# Finding the pressure that gives ZnSiN2 (Pna2_1) the wanted lattice parameter a

Target: a lattice parameter a of 5.13 Å for ZnSiN2 (Pna2_1), within 0.01 Å, to be reached by adjusting the pressure. Runs use LDA in VASP 6.6.1. Possible settings: 0, 5, 10, 15 and 20 GPa only.

A first calculation at 0 GPa yields 5.21 Å. Pressure usually shortens the lattice parameters. With the current value too high, that points to 10 GPa, which gives 5.13 Å. Close enough to 5.13 Å, and the search stops here.